Choosing the strain along a shortest lattice vector under uniaxial stress that gives ZrHf2Se3S3 (single layer) a wanted minimum direct gap

The task is to find the strain along a shortest lattice vector under uniaxial stress that gives ZrHf2Se3S3 (single layer) a minimum direct gap of 1.88 eV. The result may differ from the target by 0.01 eV. Each run uses HSE06@PBE in GPAW. The crystal structures had been relaxed beforehand with a different method, PBEsol. The only settings that can be computed are 0, +0.5, +1 and +2 %.

The first run is at 0 %. It gives 1.68 eV. The first run was made at a setting at one end of the range, and its value was too low, so only settings on one side remain. The next run therefore uses +0.5 %, which gives 1.74 eV.

A straight line through the two latest runs suggests about +1.67 %. The run is made at +2 %, the closest available setting. It gives 1.88 eV. That meets the target of 1.88 eV. No further runs are needed.